At which pressure does the mean nearest-neighbour distance of HgPbSe2 (R-3m) reach 2.930 Å, within 0.005 Å? We answer this with PBE calculations in VASP. The available settings are 0, 1.5, 3 and 6 GPa. Runs at any other setting are not possible.

We begin with 0 GPa and obtain 2.970 Å. With the value too high, and knowing that pressure usually brings the atoms closer together, we choose 3 GPa. This run gives 2.919 Å. The target lies between the results at 0 GPa and 3 GPa. So we try 1.5 GPa, which lies between them. It gives 2.943 Å. The search ends without a match. The settings 1.5 GPa and 3 GPa are next to each other, and 2.930 Å lies between their results. Both miss the tolerance. 3 GPa comes closest, at 2.919 Å. Linear interpolation between the two gives about 2.3 GPa.

Each run is shown below, in the order in which it was made.

```
pressure (GPa)  mean nearest-neighbour distance (Å)
0                                             2.970
3                                             2.919
1.5                                           2.943
```